This run series determines the strain along [100] under uniaxial stress at which the minimum direct gap of La2ScAlO6 (I4/m) reaches 3.470 eV, within 0.008 eV. Each run is a PBEsol calculation in VASP. Calculations are restricted to the settings -2, -1, 0, +1 and +2 %.

Run one uses 0 %. It yields 3.454 eV. Since the value is too low, the setting has to change. Which way to change it is unknown after one run. The run at −2 % gives 3.379 eV. The search reverses direction. The next run uses +2 %. It yields 3.539 eV. The target lies between the results at 0 % and +2 %. The next run is at +1 %, between these two settings. It gives 3.495 eV. The results for the neighbouring settings 0 % and +1 % enclose the target of 3.470 eV. Both lie outside the tolerance. The workflow reports 0 % as the closest, with 3.454 eV. A straight line through the two results crosses the target at about +0.4 %.